Search over strain along [111] under uniaxial stress for a target uniaxial stress of Ba2ZrPbO6 (Fm-3m)

For Ba2ZrPbO6 (Fm-3m), the strain along [111] under uniaxial stress is varied until the uniaxial stress comes to 1.51 GPa within 0.20 GPa. Method: WC, program: GPAW. Calculations can be carried out at -1, -0.5, +0.5 and +1 % and at no other settings.

The first run is made at −1 %. Result: −1.93 GPa.

Result so far: too low. It is known that more stretching needs more tensile stress. Accordingly, −0.5 % was run next and gave −0.96 GPa.

The linear estimate is about +0.77 %. Nearest setting: +1 %. Result: 1.86 GPa.

The target lies between the results at −0.5 % and +1 %, so +0.5 % is taken next. It gives 0.94 GPa.

No available setting reaches 1.51 GPa within the tolerance. The target falls between the results at +0.5 % and +1 %, two neighbouring settings. Of these, +1 % is closer, with 1.86 GPa. A linear estimate between the two results places the target at about +0.81 %.